For Ga4As3P (Amm2), the share of Ga replaced by Al required for a mean nearest-neighbour distance of 2.4051 Å within 0.0006 Å is located by successive PET-OMAD-S runs in UPET. Calculations are available only at the following settings: 0, 12.5, 50, 87.5 and 100 %.

An initial run at 100 % gives 2.4160 Å.

An extreme setting was tried first. Its result was too high, which leaves only the settings on one side of it. Of these, 50 % is run next and gives 2.4107 Å.

The change was in the right direction but insufficient. Continuing to 0 % gives 2.4039 Å.

Taking the last two results as linear gives about 9 % for the target. The nearest available setting is 12.5 %, with 2.4053 Å.

This meets the target of 2.4051 Å within tolerance, and the search stops.